## Setting the mean nearest-neighbour distance of GaAlP2 (P3m1) by way of the strain along [0001] under uniaxial stress

At which strain along [0001] under uniaxial stress does the mean nearest-neighbour distance of GaAlP2 (P3m1) reach 2.3473 Å, within 0.0008 Å? Calculations with LDA in VASP should answer this. Calculations can be done at -1.5, 0, +1.5 and +3 % and at no other setting.

A first run at 0 % comes out at 2.3442 Å.

We are too low at the moment. Since stretching a crystal usually moves its atoms apart, +3 % is the sensible next step. It comes out at 2.3515 Å.

Going by a straight line through the last two results, the target should be near +1.3 %. At +1.5 %, the nearest setting, we get 2.3478 Å.

That matches 2.3473 Å within the tolerance, so no more runs are needed.